At which biaxial strain in the (110) plane does the mean nearest-neighbour distance of BaTiO3 (cubic perovskite) come to 2.1601 Å, within a tolerance of 0.0008 Å? To answer this, a series of PBEsol calculations was run in VASP 6.6.1. Calculations are available only at -0.75, 0, +0.75 and +1.5 %, so the answer can be given only in terms of these settings.

A first calculation at 0 % gives a value of 2.1572 Å.

The value obtained so far is too low, and since stretching a crystal usually moves its atoms apart, the next run was placed at +0.75 %, which gave 2.1597 Å.

This lies within the tolerance of the target, and the search therefore ends here.